Among 13 crystals of three elements, a crystal with a maximum zone-centre phonon frequency without LO shift of 568.3 cm⁻¹ is sought, within a tolerance of 30.0 cm⁻¹. Each candidate is calculated in turn, with PBE+rVV10L in VASP. The table below lists the volume per atom of the candidates, taken from previous calculations.

| candidate | structure | volume per atom (Å³) |
|---|---|---|
| CaAlSi | P-6m2 | 22.1 |
| SiCO4 | F-43m | 13.5 |
| LiPd2Ge | Heusler | 13.9 |
| Zn2NCl | P3m1 | 17.0 |
| SnPb3Se4 | Pm-3m | 28.8 |
| Ga2AsP | P-4m2 | 21.9 |
| Zn2BrN | P3m1 | 18.2 |
| GaAlN2 | P3m1 | 11.1 |
| AlBN2 | P3m1 | 8.3 |
| FeSeS | Pmn2_1 | 14.9 |
| LiPd2As | Heusler | 14.3 |
| ZrRu3C | Pm-3m | 13.6 |
| HgHF | half-Heusler | 13.8 |

Previous results for crystals of three elements point to an opposing tendency, namely that a larger volume per atom mostly accompanies a lower maximum zone-centre phonon frequency without LO shift. This informs the choice.

1. For CaAlSi, the first candidate, the calculation gave 447.1 cm⁻¹.
2. As the value is too low, the search moved to a smaller volume per atom, choosing Ga2AsP (21.9 Å³). The calculation gave 335.9 cm⁻¹.
3. The rule of thumb did not hold for Ga2AsP, whose result lies further from the target. The volume per atom alone is not decisive, so the search proceeds. As the value is too low, the search moved to a smaller volume per atom, choosing Zn2BrN (18.2 Å³). The calculation gave 576.2 cm⁻¹.

This identifies the crystal in question, and no further candidates were examined.